### A search among crystals of three elements for a wanted elastic constant C12

There are 11 crystals of three elements to choose from. The aim is an elastic constant C12 of 51.7 GPa, within 1.0 GPa. Candidates are calculated one after the other with Stillinger-Weber in LAMMPS 22 Jul 2025.

Earlier calculations give the volume per atom for every candidate. The following table lists them.

| candidate | structure | volume per atom (Å³) |
|---|---|---|
| Cd6TeSe5 | P3m1 | 28.7 |
| Zn4CdS5 | I-4m2 | 20.7 |
| Cd3TeS2 | P3m1 | 27.6 |
| Cd2HgS3 | P3m1 | 24.9 |
| Cd6SeS5 | P-4m2 | 25.3 |
| Cd4HgTe5 | I-4 | 33.9 |
| Cd4HgSe5 | I-4 | 27.8 |
| Hg6SeS5 | P-4m2 | 25.6 |
| ZnHg3S4 | P6_3mc | 23.7 |
| ZnHgS2 | P6_3mc | 22.3 |
| Zn5Te3Se2 | R3m | 26.1 |

For crystals of three elements, earlier results indicate that the volume per atom and the elastic constant C12 tend to move in opposite directions. This informs which candidate to try. The search starts with Cd4HgTe5, which gives 30.1 GPa. This is too low. The next candidate should have a smaller volume per atom. We take Cd4HgSe5, with a volume per atom of 27.8 Å³. It gives 34.4 GPa. The value is too low. A smaller volume per atom is called for, so ZnHg3S4 comes next (23.7 Å³). The result is 54.9 GPa. Drawing a straight line through the last two points, we expect the target at a volume per atom of roughly 24.3 Å³. We take Cd2HgS3 (24.9 Å³), the nearest remaining. The result is 39.6 GPa. This search closes without a result after four runs. Its guiding rule and the values found so far point to a volume per atom above 23.7 Å³ and below 24.9 Å³. No candidate left untried lies in that window. The best approach was 54.9 GPa, for ZnHg3S4.